The aim is to find, among 11 crystals that contain rubidium, a crystal whose Young's modulus is 40 GPa within 1 GPa. Each candidate is calculated in turn with PET-MAD-S 1.6+D3(BJ) in UPET. Earlier calculations supply the formation energy for all candidates, which are listed here.

| candidate | structure | formation energy (eV/atom) |
|---|---|---|
| CsRbTiF6 | P3m1 | −3.59 |
| CsRb4Ca2As3 | I4/mmm | −0.74 |
| Rb2B2SeS5 | P2_1 | −0.91 |
| Rb4TiPtBr12 | P-3m1 | −1.62 |
| RbYF4 | R-3m | −4.04 |
| Rb2BaZnF6 | P4/mmm | −3.13 |
| Rb4PdPtC4 | C2/m | −0.11 |
| RbK5F6 | C2/m | −3.00 |
| Rb4TiPtH12 | P-3m1 | −0.25 |
| Rb4B4Se5S7 | P1 | −0.85 |
| Rb5KF6 | C2/m | −2.96 |

For crystals that contain rubidium, earlier results show that the Young's modulus is mostly lower when the formation energy is higher, so the next candidate is chosen with that in mind.

Calculated first, RbK5F6 gives a Young's modulus of 51 GPa.

Since the value is too high, Rb4TiPtBr12 follows, with its higher formation energy of −1.62 eV/atom. The result is 17 GPa.

By a straight line through the last two results, the target lies at a formation energy of roughly −2.55 eV/atom. Next is Rb5KF6 (−2.96 eV/atom), with a result of 40 GPa.

It is therefore the crystal that was sought, and no further candidates need checking.